## Screening crystals of space group Pm that contain sulfur by mean nearest-neighbour distance

The question: which of 12 crystals of space group Pm that contain sulfur has a mean nearest-neighbour distance of 2.40 Å, within 0.06 Å? The mean nearest-neighbour distance is calculated with rVV10 in the unnamed code, one candidate at a time. We already know the mean atomic mass of every candidate. It is listed below:

```
candidate    mean atomic mass (u)
Ge4Te3S                     88.17
Sn4TeSeS2                   93.19
PtMoSeS3                    77.70
Cu2C2SN2O                   28.40
Ge4Te2SeS                   82.09
Ag2C2SN2O                   39.48
In2Bi2Te3S3                112.66
Mo4Se7S                     80.72
Au2C2SN2O                   61.75
Y2Bi2Te3S3                 107.48
Bi3SbSe4S2                 112.87
VMo3S8                      49.61
```

We know something from earlier results. In crystals of space group Pm that contain sulfur, the mean nearest-neighbour distance is mostly larger when the mean atomic mass is higher. The search uses this. The first candidate is Mo4Se7S. Its mean nearest-neighbour distance comes out as 2.54 Å. The result is too high. PtMoSeS3 has a lower mean atomic mass, namely 77.70 u. It comes out at 2.40 Å. This crystal is the one sought. The search took two runs.